We search 8 films that contain oxygen for an ionisation energy of 5.09 eV, allowing 0.09 eV. One candidate at a time is calculated with PBE+D4 in CP2K 2026.2. Table: mean nearest-neighbour distance for each candidate, taken from earlier calculations.

```
candidate         crystal structure                   film  mean nearest-neighbour distance (Å)
CaSO4(110)                    F-43m                  6.0 Å                                 1.62
ZnO(10-10)                        –  8 Å, O at the surface                                 1.92
Bi2TeO2(101)                 I4/mmm                  7.7 Å                                 2.40
KBrO3(11-20)                    R3m                  5.9 Å                                 1.92
Bi2SeO2(101)                 I4/mmm                  7.5 Å                                 2.34
SiO2(001)                    rutile                  4.0 Å                                 1.66
Li2In2S3O(11-20)                  –  8 Å, O at the surface                                 2.21
Al2O3(0001)                    R-3c                  6.5 Å                                 1.78
```

Earlier results for films that contain oxygen show that those with a larger mean nearest-neighbour distance mostly have a lower ionisation energy. This guides the choice of the next candidate.

Starting with KBrO3(11-20), the ionisation energy comes out as 6.55 eV. Above the target: the next choice is Li2In2S3O(11-20), with a larger mean nearest-neighbour distance of 2.21 Å, giving 5.79 eV. Too high, so we move to a larger mean nearest-neighbour distance. For Bi2TeO2(101), with 2.40 Å, the result is 4.23 eV. Linear estimate for the mean nearest-neighbour distance: about 2.30 Å. The nearest remaining candidate, Bi2SeO2(101) at 2.34 Å, gives 4.76 eV. The search ends without a match. From the results so far and the rule that guided the search, the wanted crystal should have a mean nearest-neighbour distance between 2.21 Å and 2.34 Å. None of the untried candidates falls in that range. The closest result is that of Bi2SeO2(101), with 4.76 eV.